In this protocol the pressure is varied until the volume per atom of InCuTe2 (I-42d), calculated with LDA in GPAW 26.7.0, matches 27.74 Å³ within 0.10 Å³. Runs are available at 0, 1.5, 3 and 6 GPa and at no other setting.

Starting at 0 GPa, we obtain 28.40 Å³. As the current result is too high and pressure lowers the volume per atom, the search continues on the side this indicates, with 3 GPa. That run gives 27.10 Å³. The linear estimate from the last two runs places the target at roughly 1.5 GPa, so the next run is made at 1.5 GPa, the nearest setting available. It gives 27.71 Å³. Since this falls inside the tolerance, the search ends, after three runs in total.